### The strain along [110] under uniaxial stress required for a target density of Cu7Ir (P4/mmm)

Calculations with PBEsol in GPAW are used to find the strain along [110] under uniaxial stress that brings the density of Cu7Ir (P4/mmm) to 11.144 g/cm³, within 0.005 g/cm³. Calculations are available only at the following settings: -1.5, -0.75, 0, +0.75 and +1.5 %.

The run at 0 % comes first and gives 11.166 g/cm³. Because stretching a crystal usually lowers its density and the value so far is too high, +0.75 % is the setting to try next. It gives 11.143 g/cm³.

With this value inside the tolerance, the search is complete after two runs. Interpolation between the runs places exactly 11.144 g/cm³ at about +0.717 %.